Task: find which of 11 crystals of space group I4/mmm has a longitudinal speed of sound of 4.876 km/s, within 0.200 km/s. Longitudinal speed of sound is calculated one candidate at a time with SevenNet-l3i5 in SevenNet 0.13.0.

The table lists the mean nearest-neighbour distance of every candidate, taken from earlier calculations.

\begin{tabular}{lr}
\hline
candidate & mean nearest-neighbour distance (Å) \\
\hline
Sc2InN3 & 2.24 \\
Zr2HfN3 & 2.26 \\
Sr4Sb2O & 2.86 \\
ZrW2Si2 & 2.57 \\
Zr2TiN2O & 2.22 \\
La2ScO2 & 2.73 \\
Ti2N2O & 1.90 \\
Li5Br4Cl & 2.65 \\
TiTa2Mo2C5 & 2.16 \\
Ti3C2N & 2.15 \\
ZrH2 & 2.09 \\
\hline
\end{tabular}

Earlier results for crystals of space group I4/mmm show that those with a larger mean nearest-neighbour distance mostly have a lower longitudinal speed of sound. This guides the choice of the next candidate.

1. The search starts with Ti2N2O: longitudinal speed of sound is 8.265 km/s.
2. The result is above target. Next is ZrW2Si2, with a larger mean nearest-neighbour distance of 2.57 Å, giving 4.904 km/s.

ZrW2Si2 yields 4.904 km/s and satisfies the target of 4.876 km/s.